**Finding a crystal with a given bulk modulus among crystals that contain gallium**

Among 10 crystals that contain gallium, we looked for a crystal whose bulk modulus came to 133.1 GPa, to within 4.0 GPa, running PET-OMat-S in UPET for one candidate at a time. The table below gave the mean nearest-neighbour distance for every candidate, taken from earlier calculations.

| candidate | mean nearest-neighbour distance (Å) |
|---|---|
| AlGaNiPd (P4mm) | 2.55 |
| MgGaNi2 (Heusler) | 2.56 |
| Li2VGaO4 (C2/m) | 2.06 |
| AlGa2In3Te4S4 (Pm) | 2.59 |
| GaFe6Pt (P4/mmm) | 2.57 |
| GaIn2N3 (Pm) | 2.06 |
| GaAuTe2 (R-3m) | 2.92 |
| AlGaIn2N4 (P3m1) | 1.99 |
| Li2AlGaTeSe3 (P1) | 2.49 |
| Sc2Al2GaInN6 (Cm) | 1.98 |

Among crystals that contain gallium, earlier results showed a larger mean nearest-neighbour distance mostly going with a lower bulk modulus, and that guided which candidate we picked. We picked Li2AlGaTeSe3 to start with, and it came out at 33.4 GPa. The value was too low. Next came Sc2Al2GaInN6, a crystal with a smaller mean nearest-neighbour distance (1.98 Å), and it gave 151.1 GPa. The value was too high. Next came GaIn2N3, a crystal with a larger mean nearest-neighbour distance (2.06 Å), and it gave 131.2 GPa. This was the crystal we wanted, so we stopped there.